The aim is to find the biaxial strain in the (001) plane at which NiB (Cmcm) has a maximum zone-centre phonon frequency without LO shift of 795.2 cm⁻¹ (tolerance 0.5 cm⁻¹). Calculations were run with PBEsol in the unnamed code. The available settings are limited to 0, +1, +2 and +3 %.

The first run, at 0 %, gives 789.3 cm⁻¹. An undershoot at the very first run, which used the outermost setting, leaves a single direction open. Moving one step in that direction, to +2 %, gives 798.2 cm⁻¹. From a linear estimate the target should lie at roughly +1.3 %. The run is made at +1 %, the closest available setting, and returns 795.3 cm⁻¹. As this is close enough to the target of 795.2 cm⁻¹, no further runs were needed.